The question is which of 12 crystals that contain indium has a bulk modulus of 120.1 GPa, within 4.0 GPa. The bulk modulus is calculated with SevenNet-l3i5 in SevenNet, one candidate at a time.

Here are the formation energies of the candidates, taken from calculations done before:

<table>
<tr><th>candidate</th><th>structure</th><th>formation energy (eV/atom)</th></tr>
<tr><td>In5BN6</td><td>Cm</td><td>0.0422</td></tr>
<tr><td>Na3Ga2In3N6</td><td>P-6</td><td>0.1492</td></tr>
<tr><td>Al3In2CuO8</td><td>Cm</td><td>-2.1292</td></tr>
<tr><td>AlInCu2O4</td><td>P-31m</td><td>-1.5664</td></tr>
<tr><td>YSc4Al2InN8</td><td>Pm</td><td>-1.3547</td></tr>
<tr><td>Al2In4Sb3N3</td><td>Cm</td><td>-0.0010</td></tr>
<tr><td>InCdSbSe</td><td>R3m</td><td>-0.3767</td></tr>
<tr><td>ScAlGaInO6</td><td>R3</td><td>-2.4393</td></tr>
<tr><td>Al2InAsP2</td><td>P3m1</td><td>-0.4394</td></tr>
<tr><td>AlInAg2O4</td><td>P1</td><td>-1.4627</td></tr>
<tr><td>GaInAg2O4</td><td>P2/m</td><td>-1.1225</td></tr>
<tr><td>ZnIn2SiO6</td><td>R-3</td><td>-1.7455</td></tr>
</table>

A rule of thumb from earlier work on crystals that contain indium: where the formation energy is higher, the bulk modulus is mostly lower. This guides the choice here. For ScAlGaInO6, the first one tried, the bulk modulus is 183.6 GPa. The result is above the target, so I moved to a crystal with a higher formation energy, namely YSc4Al2InN8 (-1.3547 eV/atom). That gives 152.1 GPa. Fitting a straight line to the last two results gives a formation energy of about -0.2529 eV/atom. The remaining candidate closest to that is InCdSbSe (-0.3767 eV/atom), and it comes out at 40.7 GPa. Drawing a straight line through the last two points, the target sits near a formation energy of -1.0738 eV/atom. The closest remaining crystal is GaInAg2O4, at -1.1225 eV/atom, which gives 117.9 GPa. So this crystal is the one, found after four runs.